## A target change in volume per atom among chlorine-doped crystals

Below, 14 chlorine-doped crystals are examined one at a time until one has a change in volume per atom within 0.100 % of 2.119 %. Each change in volume per atom is calculated with r2SCAN in the unnamed plane-wave code.

Earlier calculations give the distance to the site's neighbours for every candidate, as shown in the following table.

| candidate | crystal structure | defect | mean distance to neighbours (Å) |
|---|---|---|---|
| MgPt5P | P4/mmm | Cl-doped, cell of 28 atoms | 2.533 |
| RbLuSO | R3m | Cl-doped, cell of 28 atoms | 2.760 |
| KNbO3 | Amm2 | Cl-doped, cell of 40 atoms | 2.506 |
| MgCr2O4 | I4_1/amd | Cl-doped, cell of 28 atoms | 2.367 |
| Bi2Se | P-3m1 | Cl-doped, cell of 36 atoms | 3.305 |
| LuScAl2O6 | P-3m1 | Cl-doped, cell of 30 atoms | 2.188 |
| Ir3S8 | R-3 | Cl-doped, cell of 33 atoms | 2.505 |
| Ba2LaRuO6 | P-1 | Cl-doped, cell of 40 atoms | 2.399 |
| GaAgSe2 | I-42d | Cl-doped, cell of 32 atoms | 2.743 |
| Zr6CN3 | R3 | Cl-doped, cell of 40 atoms | 2.490 |
| Ag2HgGeTe3S | Cm | Cl-doped, cell of 32 atoms | 2.717 |
| Zn3TeSeS | P3m1 | Cl-doped, cell of 36 atoms | 2.669 |
| CoSO4 | Cmcm | Cl-doped, cell of 36 atoms | 2.310 |
| Cu2GeS3 | Imm2 | Cl-doped, cell of 30 atoms | 2.555 |

The choice is guided by what earlier results show for chlorine-doped crystals: where the distance to the site's neighbours is larger, the change in volume per atom is mostly smaller.

For the first candidate, Cl-doped MgPt5P, the change in volume per atom comes out as 1.584 %. Too low. Moving to a smaller distance to the site's neighbours, the search takes Cl-doped Zr6CN3, at 2.490 Å, which returns 2.084 %. This crystal meets the target of 2.119 %, and the search stops after two runs.